**Which of the sheets that contain zirconium has the wanted ionisation energy**

The question was which of 15 sheets that contain zirconium had an ionisation energy of 5.621 eV, within 0.040 eV. I calculated the ionisation energy for one candidate at a time with PBE+D3(BJ) in VASP 6.6.1.

Earlier calculations had given the band gap for every candidate, listed below.

```
candidate                             form  band gap (eV)
ZrHf2Se2S4                    single layer           0.80
ZrHfSe3S                      single layer           0.52
Zr2HfSnS8                     single layer           0.90
ZrHfTiSe6                     single layer           0.00
Zr3Se2S4                      single layer           0.70
Zr2Se3S                           2 layers           0.34
ZrNCl                             3 layers           1.80
ZrTi2SnS8                     single layer           0.36
ZrS2        turned 180°, S over a deeper S           1.03
ZrPtSn2Se8                        2 layers           0.37
ZrHf3N4Cl4                        2 layers           2.14
Zr3HfSe8                          3 layers           0.25
ZrSn2S6                       single layer           0.97
ZrHf4S10                      single layer           1.15
ZrBrN                 parallel, Br over Zr           1.56
```

For sheets that contain zirconium, a larger band gap had mostly gone with a higher ionisation energy in earlier results. I chose candidates with that in mind.

My first pick was ZrPtSn2Se8, with a result of 5.696 eV.

Since the value was too high, I went for Zr3HfSe8, with a smaller band gap of 0.25 eV. It came out at 5.488 eV.

The result fell short, so the next pick was ZrTi2SnS8, which has a larger band gap (0.36 eV). That gave 6.170 eV.

Too high, so I moved to a smaller band gap and tried Zr2Se3S, whose band gap is 0.34 eV. The result was 5.629 eV.

Zr2Se3S met the target with 5.629 eV, after four runs.